The question is which thickness of a film with (11-20) faces brings the surface energy of BP (wurtzite) to 1.71 J/m², with a tolerance of 0.01 J/m². It is answered with PBE calculations in Quantum ESPRESSO. The available settings are limited to 4.8, 8, 11.2 and 14.4 Å.

The first run, at 11.2 Å, gives 1.61 J/m². A second run at 14.4 Å is needed to establish the direction, since the first value is too low. It gives 1.60 J/m². The last step went the wrong way, so the next run is at 8 Å, on the other side. It gives 1.62 J/m². Continuing in the same direction, the next run is at 4.8 Å and yields 1.71 J/m². With this result the target of 1.71 J/m² is met within the tolerance, after four runs in total.